Search among crystals that contain niobium for a specified Young's modulus

This search concerns 11 crystals that contain niobium, of which one with a Young's modulus within 10.00 GPa of 106.80 GPa is to be found. Each candidate is evaluated separately in UPET with PET-OMat-S.

The table below lists the volume per atom of the candidates, as determined in earlier calculations.

```
candidate            volume per atom (Å³)
NbInNi2 (P4/mmm)                   15.456
Ta4Nb2N3 (Cm)                      13.579
Nb2Ru3N5 (R-3m)                    10.218
ZrHfNb2O8 (Pmm2)                   11.192
NbWMo2 (C2/m)                      16.431
TiNbCo2Si2 (P2_1/m)                13.257
Hf2Ti2NbN5 (R3m)                   10.731
NbCrC2 (P-6m2)                      9.986
HfNb5B4 (P4/m)                     13.101
Ta3Nb4Ru7 (P4mm)                   16.176
Hf2TaNbGe4 (Pmmm)                  17.997
```

For crystals that contain niobium, earlier results indicate that the Young's modulus is mostly lower where the volume per atom is larger. The candidates are chosen on this basis.

A first calculation for HfNb5B4 gave a Young's modulus of 373.21 GPa.

Since the value was above the target, Hf2TaNbGe4 was tried next, with a larger volume per atom of 17.997 Å³. The result was 108.13 GPa.

The value falls within the tolerance, so the search was stopped at this crystal.